### Crystals of three elements: identification of a crystal with a specified minimum direct gap

The search covers 13 crystals of three elements, with the aim of finding a minimum direct gap of 5.81 eV (tolerance 0.20 eV). Candidates were calculated one after another with PBE0 in VASP 6.6.1. All crystal structures were relaxed beforehand with PBE. Each candidate is listed below with its mean atomic mass, which was available before the search.

| candidate | structure | mean atomic mass (u) |
|---|---|---|
| Si2PbN4 | I-42d | 46 |
| Hg5Te3Se2 | R3m | 154 |
| YAlO3 | R-3c | 33 |
| Ga3As2P | I-4m2 | 65 |
| LuNbO4 | P-4m2 | 55 |
| Al2AsP | R3m | 40 |
| Cu2GeO2 | C2/c | 46 |
| YCuS2 | I-42d | 54 |
| SrSnO3 | Pnma | 51 |
| HfGeO3 | Amm2 | 60 |
| In2PN | P-4m2 | 69 |
| Li8TiO6 | R-3 | 13 |
| NbVS5 | Pmn2_1 | 43 |

The choice of candidates relied on earlier results for crystals of three elements, in which the minimum direct gap is mostly smaller where the mean atomic mass is higher.

1. The calculation for YCuS2, taken first, yields 3.39 eV.
2. This is below the target, so a crystal with a lower mean atomic mass was chosen next: Li8TiO6, whose mean atomic mass is 13 u. It gives 5.89 eV.

This crystal meets the criterion, and the search stops here.